# Picking a crystal by its effective electron mass among crystals that contain scandium

So we have 11 crystals that contain scandium to pick from. Target effective electron mass: 0.40 mₑ, tolerance 0.01 mₑ. Calculations are LDA in CP2K, one crystal at a time. We didn't relax the structures in this step. They'd been relaxed with PBEsol before. Earlier calculations gave the band gap for every candidate. The table lists them.

```
candidate             band gap (eV)
Sc4InN5 (Immm)                0.482
Sc2GaN3 (C2/m)                0.609
Sc3Al2InN6 (C2/m)             0.717
ScAl2BiO6 (P4_2/mcm)          2.295
Sc5GaInN7 (Cm)                0.668
YScIn2O6 (R3)                 2.626
MgScGaO4 (R3m)                3.141
LaYSc2O6 (Cm)                 3.189
Sc2InN3 (Cmcm)                1.242
Sc2AlInO6 (P-6m2)             2.415
ScAl2GaO6 (R3)                4.546
```

Earlier results on crystals that contain scandium tell us something. Band gaps and effective electron masses mostly rise together there. A larger band gap points to a larger effective electron mass. That guides the search. For ScAl2BiO6, the effective electron mass is 0.42 mₑ. That's our starting point. That's above the target. We go for a smaller band gap: Sc2InN3, with 1.242 eV. Result: 0.53 mₑ. The rule of thumb didn't hold for Sc2InN3. Its result is further from the target. The band gap alone doesn't decide it. We carry on. Since the value is too high, Sc5GaInN7 is tried next for its smaller band gap of 0.668 eV. It gives 0.40 mₑ. This crystal fits. The search ends here.